# A search among films that contain aluminium for a given work function

The question here is which of 12 films that contain aluminium has a work function of 4.217 eV, within 0.030 eV, where the work function is calculated with r2SCAN+rVV10 in the unnamed plane-wave code one candidate at a time. The table below collects the mean nearest-neighbour distance for every candidate, taken from earlier calculations.

| candidate | crystal structure | film | mean nearest-neighbour distance (Å) |
|---|---|---|---|
| ScAl2GaP4(110) | P4/mmm | 10.3 Å | 2.48 |
| Al5CoCu(100) | – | 9 Å, Cu at the surface | 2.48 |
| Al3Ni2(11-20) | P-3m1 | 8.0 Å | 2.39 |
| Al6CoNi3Ru2(010) | Cmmm | 6.2 Å | 2.45 |
| Al6CuAg(010) | – | 12 Å, Cu at the surface | 2.61 |
| Al4CoIr2(0001) | R-3m | 6.6 Å | 2.47 |
| Al3NiPt(11-20) | P3m1 | 6.2 Å | 2.44 |
| Al6CoAg(010) | – | 12 Å, Co at the surface | 2.57 |
| Al6NiAg(010) | – | 12 Å, Ni at the surface | 2.58 |
| Al5CoRu(100) | – | 9 Å, Ru at the surface | 2.46 |
| Al6Co(100) | – | 9 Å, Al at the surface | 2.45 |
| Al3Ag(010) | – | 12 Å, Ag at the surface | 2.73 |

Since earlier results for films that contain aluminium show that those with a larger mean nearest-neighbour distance mostly have a smaller work function, we let the mean nearest-neighbour distance guide which candidate comes next.

A first calculation for Al6NiAg(010) gives a work function of 4.338 eV.

The target lies below this value. The next crystal should have a larger mean nearest-neighbour distance, and Al6CuAg(010), at 2.61 Å, is chosen. Its result is 4.223 eV.

With this result the search is complete, as this crystal is the one we set out to find.